Here 9 crystals that contain lutetium are screened for a minimum direct gap of 0.55 eV, with a tolerance of 0.10 eV, by calculating one candidate after the other with rSCAN in GPAW 26.7.0.

Below are the candidates together with their mean atomic mass, which is known already.

```
candidate         structure  mean atomic mass (u)
LuTaO4                P-4m2                    70
LuAl2GaO6                Cm                    39
LuGaO3             P6_3/mmc                    59
KLuS2                  R-3m                    70
Lu2SeO2               P-3m1                    92
LuYN2                 P-3m1                    73
LuNiBi         half-Heusler                   148
LuYSi2O7                 C2                    39
LuGaO3     cubic perovskite                    59
```

In earlier results for crystals that contain lutetium, those with a higher mean atomic mass have mostly had a smaller minimum direct gap, and this guides the choice here. The search begins with LuAl2GaO6, for which the minimum direct gap is 4.00 eV. Being too high, this calls for a candidate with a mean atomic mass that is higher. Lu2SeO2, at 92 u, gives 2.59 eV. That is too high, so the next candidate should have a mean atomic mass that is higher: LuNiBi, with 148 u. It gives 0.55 eV. This is the crystal we were looking for, so the search stops here.